Calculations with PBEsol in VASP are used to find the biaxial strain in the (100) plane at which the mean nearest-neighbour distance of HfSiCO6 (P1) is 1.523 Å, within 0.001 Å. The available runs are restricted to 0, +1, +2 and +3 %, and no intermediate settings can be computed.

The initial run is made at +2 % and yields 1.530 Å.

The current value is too high. It is known that stretching a crystal usually moves its atoms apart. The search therefore moves to 0 %, which yields 1.523 Å. The result is within the tolerance, so the search is complete after two runs.